**Search among mercury-doped crystals for a crystal with a set substitution energy**

The question addressed is which of 15 mercury-doped crystals has a substitution energy of 4.992 eV, within 0.300 eV. The substitution energy is calculated one candidate at a time with PBEsol in VASP 6.6.1.

Earlier calculations provide the distance to the site's neighbours of every candidate, as shown below.

```
candidate     crystal structure                                                               defect  mean distance to neighbours (Å)
NaI                      I4/mmm  Hg-doped, −1.2% biaxial strain in the (001) plane, cell of 32 atoms                            3.215
AlInAsP                     R3m                                           Hg-doped, cell of 28 atoms                            2.541
GaIn2Sb3                   P3m1                                           Hg-doped, cell of 24 atoms                            2.760
AlIn2N3                    P3m1                                           Hg-doped, cell of 24 atoms                            2.288
Al5Rh4Ir                   P4/m                                           Hg-doped, cell of 30 atoms                            2.682
GaInTe2                    R-3m                                           Hg-doped, cell of 28 atoms                            3.027
AlAgTe2                    P3m1                                           Hg-doped, cell of 36 atoms                            2.851
Ag2O                  CdI2 type                                           Hg-doped, cell of 27 atoms                            2.331
AlCuSi2O6                  C2/c                                           Hg-doped, cell of 40 atoms                            2.296
Al4NiCu                    P3m1                                           Hg-doped, cell of 24 atoms                            2.695
AlInCu2O4                  R-3m                                           Hg-doped, cell of 32 atoms                            2.264
InAg5                      Pmm2                                           Hg-doped, cell of 24 atoms                            2.968
Al2In3Sb3As2                R3m                                           Hg-doped, cell of 30 atoms                            2.735
AlGaO3                      R-3                                           Hg-doped, cell of 40 atoms                            2.235
Al4C3                      R-3m                                           Hg-doped, cell of 28 atoms                            2.246
```

Earlier results for mercury-doped crystals show that those with a larger distance to the site's neighbours mostly have a lower substitution energy. This trend is used to guide the choice of candidates.

A first calculation was made for Hg-doped GaInTe2, giving 0.132 eV. Since the result was too low, Hg-doped Ag2O was chosen next for its smaller distance to the site's neighbours of 2.331 Å. A value of -0.491 eV was obtained. The result for Hg-doped Ag2O moved away from the target, against the rule of thumb, so the distance to the site's neighbours is evidently not all that counts. The search was continued. Since the result was too low, Hg-doped Al4C3 was chosen next for its smaller distance to the site's neighbours of 2.246 Å. A value of 5.152 eV was obtained. The result matches the target, 4.992 eV, and this crystal is accepted. The search is completed after three runs.